# Finding the biaxial strain in the (001) plane that gives Hf2GeSnO8 (Cmmm) a chosen density

Using PBEsol in GPAW 26.7.0, we search for the biaxial strain in the (001) plane that gives Hf2GeSnO8 (Cmmm) a density of 7.953 g/cm³, within 0.008 g/cm³. The choice is limited to -0.5, 0, +0.5 and +1 %, because runs were possible only at these settings.

The first run, at 0 %, gives 8.012 g/cm³.

Up to this point the value was too high. It is known that stretching a crystal usually lowers its density, so the search moved to +1 % and obtained 7.904 g/cm³.

A straight line through the last two runs reaches the target at about +0.55 %. The nearest available setting is +0.5 %, which gives 7.958 g/cm³.

This meets the target within the tolerance, which ended the search.